Effect of strain along [100] under uniaxial stress on the volume per atom of Ti2N2O (Cmc2_1)

This section determines the strain along [100] under uniaxial stress at which Ti2N2O (Cmc2_1) has a volume per atom of 16.852 Å³, within 0.009 Å³, using vdW-DF in SIESTA 5.4.2. Calculations can only be run at -4.5, -3, -1.5 and 0 %.

A first run at 0 % results in 16.967 Å³. It is known that stretching a crystal usually gives it more volume. As the current value is too high, the next setting is -3 %, and it gives 16.853 Å³. Since the result falls within the tolerance of the target, the search ends.